Which of 14 crystals of space group R3m has a band gap of 1.47 eV, within 0.08 eV, is determined by calculating the band gap for one candidate at a time with PBE in ABINIT 10.8.3.

Earlier calculations give the formation energy of every candidate, as listed in the following table.

| candidate | formation energy (eV/atom) |
|---|---|
| Ga2CS | -0.0685 |
| AlInP2 | -0.4068 |
| Al5AsP4 | -0.6040 |
| Al4SiC2 | 0.1905 |
| Mg4CdSe5 | -1.1257 |
| ZrTiPb2O6 | -2.3624 |
| KNbO3 | -2.5158 |
| Sr2ClF3 | -3.5485 |
| SiC3 | 0.4159 |
| ScInN2 | -0.7602 |
| Mg2AsI | -0.6607 |
| YSc2InN4 | -1.2709 |
| ZnS | -0.8190 |
| MgGeSeS | -0.7319 |

Earlier results for crystals of space group R3m show that those with a higher formation energy mostly have a smaller band gap. For crystals of space group R3m, this is used to guide the choice.

Calculation of the first candidate, Mg4CdSe5, yields 1.63 eV.

As the last value lies above the target, ZnS, with a higher formation energy of -0.8190 eV/atom, follows. It yields 2.02 eV.

Contrary to the rule of thumb, the value for ZnS lies further from the target. The formation energy is therefore not the only factor, and the search goes on. With the result too high, AlInP2 is calculated next, as its formation energy of -0.4068 eV/atom is higher. The value obtained is 1.39 eV.

This result is close enough to 1.47 eV, and the crystal is taken as the one sought. In total, three runs were made.